The mean nearest-neighbour distance of Mo2Se3S (P3m1) as a function of shear strain between [1-100] and [11-20]

Calculations with LDA in SIESTA serve to find the shear strain between [1-100] and [11-20] that brings the mean nearest-neighbour distance of Mo2Se3S (P3m1) to 2.4720 Å, to within 0.0008 Å. Calculations are available only at 0, +1.5, +3 and +4.5 %, so the answer must be chosen from these settings.

At 0 %, the starting point, the result is 2.4830 Å. The opening run, at the outermost setting, returned a value that is too high. The remaining candidates all lie on one side of it, so +3 % follows, with a result of 2.4724 Å. This meets the target of 2.4720 Å within the tolerance, and no further runs are needed.